## A crystal of required longitudinal speed of sound, sought among crystals that contain selenium

Candidates are drawn from 10 crystals that contain selenium, and for each in turn the longitudinal speed of sound is calculated with PET-OMat-S+D3(BJ) in UPET. The aim is a value of 3.1 km/s, within 0.1 km/s.

The volume per atom of each candidate is known from earlier calculations and is listed below.

```
candidate	volume per atom (Å³)
Zn2BeSeS2 (P3m1)	18.6
Zn3HgSeS3 (R3m)	21.7
AlGa3Cd2Se8 (C2)	25.5
Zn8Te7Se (Pmm2)	27.5
Al3GaCd2Se8 (C2)	25.4
Te7Se5 (P1)	29.1
Mg5Zn3Te2Se6 (P1)	26.2
Hg3Te2Se (P3m1)	33.3
Ga2Te2Se (Cc)	28.9
HgCdSe2 (R3m)	29.1
```

The choice is guided by earlier results for crystals that contain selenium, in which a larger volume per atom is mostly accompanied by a lower longitudinal speed of sound. The search begins with Hg3Te2Se, which gives 2.7 km/s. With the result below the target, Te7Se5 follows, having a volume per atom of 29.1 Å³, which is smaller. Its result is 2.8 km/s. The result falls short of the target. The next candidate is therefore Zn8Te7Se, whose volume per atom is smaller at 27.5 Å³, and it yields 3.7 km/s. A straight line through the last two results puts the target at a volume per atom of about 28.6 Å³. Of the candidates left, Ga2Te2Se comes nearest (28.9 Å³), and it gives 3.1 km/s. With the target of 3.1 km/s met within the tolerance, the search ends here, after four runs, with this crystal.